Tuning the band gap of H4CN2O (P-42_1m) by pressure

H4CN2O (P-42_1m), band gap. Want 6.985 eV, within 0.010 eV. Will scan pressure. HSE06+D3 calculations in VASP 6.6.1. Settings are limited to 0, 2, 4 and 6 GPa. Other values cannot be run.

First calculation at 0 GPa gives 6.692 eV. The value from the first run was too low. That run was already at an end of the available settings. So the search moves to the one side left. Next is 4 GPa, with 6.929 eV. Step helped, but too small. Continued to 6 GPa. Value: 6.986 eV. Close enough to 6.985 eV. Search done after three runs. For exactly 6.985 eV, interpolation gives about 5.96 GPa.

The runs above, listed in order:

```json
[
  {"pressure (GPa)": 0, "band gap (eV)": 6.692},
  {"pressure (GPa)": 4, "band gap (eV)": 6.929},
  {"pressure (GPa)": 6, "band gap (eV)": 6.986}
]
```